The task is to locate the pressure at which AgAuPdBi (R-3m) reaches a density of 14.445 g/cm³, with a tolerance of 0.090 g/cm³. Calculations were done with PET-MAD-S 1.6 in UPET 0.3.1. Runs are available only at 0, 5, 10 and 20 GPa.

Run 1 was made at 0 GPa and gave 13.317 g/cm³.

Current result: too low. It is known that pressure raises the density. That points to 5 GPa, which gives 13.892 g/cm³.

The next setting comes from a straight line through the last two runs, which hits the target at roughly 9.8 GPa. Nearest available is 10 GPa, with 14.385 g/cm³.

Since this is within tolerance, the search ends after three runs.

Below is the complete list of runs, kept in the order they were performed.

```json
[
  {"pressure (GPa)": 0, "density (g/cm³)": 13.317},
  {"pressure (GPa)": 5, "density (g/cm³)": 13.892},
  {"pressure (GPa)": 10, "density (g/cm³)": 14.385}
]
```